Search for a specified mean nearest-neighbour distance in crystals of space group P3m1

The aim is to find, among 15 crystals of space group P3m1, one whose mean nearest-neighbour distance equals 2.33 Å within 0.03 Å. Candidates are calculated one at a time with PBE+D3, using SIESTA. The mean atomic mass, known beforehand for all candidates, is given in the table below.

| candidate | mean atomic mass (u) |
|---|---|
| CdI2 | 122.07 |
| GaInAs2 | 83.60 |
| Hg8Te2Se3S3 | 137.06 |
| Ga4In2Sb4AsP | 91.79 |
| In4TeSeS2 | 91.25 |
| MgSiN2 | 20.10 |
| GaAlAs2 | 61.64 |
| CuAuIBr | 116.83 |
| SnNCl | 56.06 |
| MgZnO2 | 30.42 |
| Ga2AsP | 61.34 |
| Zn3In2S6 | 56.19 |
| ZnHgSe2 | 105.98 |
| Ga2InSb2As | 95.45 |
| AlIn2Sb3 | 103.65 |

Earlier results for crystals of space group P3m1 show that those with a higher mean atomic mass mostly have a larger mean nearest-neighbour distance. This guides the choice of candidates.

The first candidate is GaAlAs2, with a calculated mean nearest-neighbour distance of 2.48 Å.

This is above the target, so a crystal with a lower mean atomic mass is next: SnNCl, with 56.06 u. It gives 2.34 Å.

This crystal meets the target, and no further candidates are examined.